# BaCdBiF (P4/nmm): steering its uniaxial stress with the strain along [001] under uniaxial stress

Calculations with PBE in VASP 6.6.1 are used to find the strain along [001] under uniaxial stress at which the uniaxial stress of BaCdBiF (P4/nmm) comes to 0.3 GPa, within 0.1 GPa. The available runs cover -2, -1, +1 and +2 % and nothing in between.

We start at −2 % and obtain −0.5 GPa.

It is known that more stretching needs more tensile stress. With the current value too low, the search moves to −1 % and obtains −0.2 GPa.

Treating the change between the last two runs as linear, we expect the target near +0.7 %. The run at +1 %, the nearest available, gives 0.2 GPa.

With the target reached within the tolerance, no further runs are needed. In total the search took three runs.

Here are all the runs from this search, in the order they were carried out.

\begin{tabular}{lr}
\hline
strain (\%) & uniaxial stress (GPa) \\
\hline
-2 & -0.5 \\
-1 & -0.2 \\
1 & 0.2 \\
\hline
\end{tabular}